A search through crystals with the rutile structure for a specific volume per atom

Out of 10 crystals with the rutile structure, the goal is one with a volume per atom of 25.10 Å³, within 0.80 Å³. Candidates are calculated one after another with PBE in the unnamed plane-wave code. Here are the candidates with their mean atomic mass, which is known beforehand.

| candidate | mean atomic mass (u) |
|---|---|
| Rb2Al | 66.0 |
| InCd2 | 113.2 |
| Zr2W | 122.1 |
| GeBi2 | 163.5 |
| ZnF2 | 34.5 |
| NaBe2 | 13.7 |
| CdSi2 | 56.2 |
| Mg2Be | 19.2 |
| Si2C | 22.7 |
| BiS2 | 91.0 |

What helps in picking candidates is that, for crystals with the rutile structure, earlier results mostly pair a higher mean atomic mass with a larger volume per atom. For BiS2, the first one tried, the volume per atom is 28.04 Å³. Too high. A lower mean atomic mass should help, so Rb2Al is next, with a mean atomic mass of 66.0 u, and it gives 60.97 Å³. So Rb2Al didn't follow the trend. Its result is further off, and the mean atomic mass is evidently not all that counts. To bring the value down, the next candidate needs a lower mean atomic mass. That is Mg2Be, with 19.2 u, which gives 20.76 Å³. The linear estimate through the last two runs is a mean atomic mass near 24.3 u. The best match left is Si2C, with 22.7 u, giving 12.20 Å³. That goes against the rule of thumb: Si2C is further from the target, so the mean atomic mass alone doesn't decide it. To bring the value up, the next candidate needs a higher mean atomic mass. That is CdSi2, with 56.2 u, which gives 24.44 Å³. With 24.44 Å³, CdSi2 is close enough to 25.10 Å³. The search needed five runs.